## Screening of crystals that contain tantalum by transverse speed of sound

We search 10 crystals that contain tantalum for a transverse speed of sound of 3.334 km/s, within 0.080 km/s, calculating one candidate at a time with PET-OMAD-S in UPET. The table below gives the known mean atomic mass of every candidate.

| candidate | mean atomic mass (u) |
|---|---|
| TaBiS2 (R-3m) | 113.51 |
| TiTa2Al9 (C2/m) | 54.38 |
| TiTa3C4 (P4/mmm) | 79.85 |
| HfTaC (R3m) | 123.82 |
| Ta3V2WC6 (P-6) | 75.05 |
| Zr2TaNbN4 (Cm) | 64.04 |
| TaNbRe2Si8 (P-1) | 72.58 |
| TiTaSiC3 (C222) | 48.82 |
| HfTa6C7 (Immm) | 96.30 |
| Ta2GeC (Immm) | 111.64 |

The choice is guided by earlier results for crystals that contain tantalum, in which a higher mean atomic mass mostly coincides with a lower transverse speed of sound.

Starting with HfTaC, the result is 1.656 km/s. The result falls short of the target. The next candidate therefore has a lower mean atomic mass: Ta3V2WC6 (75.05 u), which gives 3.286 km/s. With a result inside the tolerance, this is the crystal sought, found after two runs.